Which of 8 crystals of four elements has a band gap of 2.19 eV, to within 0.10 eV? The band gap is calculated with PBEsol in VASP, one candidate at a time. Earlier calculations have provided the mean nearest-neighbour distance for every candidate. These are collected in the following table.

| candidate | structure | mean nearest-neighbour distance (Å) |
|---|---|---|
| Al8Ni5Cu2Ir | Cmmm | 2.4967 |
| Sc2SnPbO6 | Pmm2 | 2.0625 |
| Co2NiMo2Si4 | P3m1 | 2.3135 |
| Zr2SiGeS2 | P-4m2 | 2.6115 |
| K4ZnCd3O6 | P1 | 2.2345 |
| Hf2SiGeO8 | P2/c | 1.7566 |
| Cs4HfSnCl12 | R-3m | 2.7142 |
| Cs2AgBiBr6 | P4/mmm | 2.9800 |

Among crystals of four elements, a larger mean nearest-neighbour distance has mostly gone with a smaller band gap in earlier results, and this guides which candidate to try.

We begin with Hf2SiGeO8, and its band gap is found to be 4.78 eV. Too high, so a larger mean nearest-neighbour distance is wanted. We take Co2NiMo2Si4 (2.3135 Å), which yields 0.00 eV. Drawing a straight line through the two most recent results, we expect the target near a mean nearest-neighbour distance of 2.0584 Å. The closest remaining candidate is Sc2SnPbO6, at 2.0625 Å, which yields 0.94 eV. The search closes without a result. Both the rule used to choose candidates and the values computed so far point to a mean nearest-neighbour distance in the interval from 1.7566 Å to 2.0625 Å, and no candidate left untested lies in it. Of the crystals examined, Sc2SnPbO6 came closest, at 0.94 eV.